### Screening crystals that contain selenium by elastic constant C33

To find a crystal with an elastic constant C33 of 188 GPa (within 6 GPa) among 16 crystals that contain selenium, I ran r2SCAN calculations in VASP, one candidate after another.

Earlier calculations already give us the mean nearest-neighbour distance for every candidate, listed here:

| candidate | mean nearest-neighbour distance (Å) |
|---|---|
| GaAgSe2 (I-42d) | 2.4796 |
| MgCd2Te2Se (P3m1) | 2.7077 |
| Cd4SeS3 (P3m1) | 2.5603 |
| NbCu3Se4 (I-42m) | 2.4130 |
| Sn3TeSeS (P3m1) | 2.9055 |
| GeSnSe2 (P4/mmm) | 2.9143 |
| PdSe (P4_2/mmc) | 2.4496 |
| NiSe (P4_2/mmc) | 2.3132 |
| Sn2Te3Se (R-3m) | 2.8741 |
| Hg2SeS (P3m1) | 2.5995 |
| Mg3Hg2Se5 (I-4m2) | 2.6036 |
| Cd2TeSe (I-42d) | 2.7105 |
| InTlSe2 (I4/mcm) | 2.8308 |
| Mg3HgSeS3 (P3m1) | 2.4856 |
| TiSe (WC type) | 2.6008 |
| Cd3Se2S (I-4m2) | 2.6073 |

Earlier results for crystals that contain selenium show that those with a larger mean nearest-neighbour distance mostly have a lower elastic constant C33, and I used that to guide the choice.

For Sn3TeSeS, the first candidate, the elastic constant C33 came out as 32 GPa.

The value falls short, which calls for a smaller mean nearest-neighbour distance. GaAgSe2, with 2.4796 Å, gave 68 GPa.

Too low, so I moved to a crystal with a smaller mean nearest-neighbour distance, namely NbCu3Se4 (2.4130 Å), which gave 89 GPa.

With the result too low, I turned to NiSe, which has a smaller mean nearest-neighbour distance (2.3132 Å), and obtained 186 GPa.

So this is the crystal in question, and the search ended after four runs.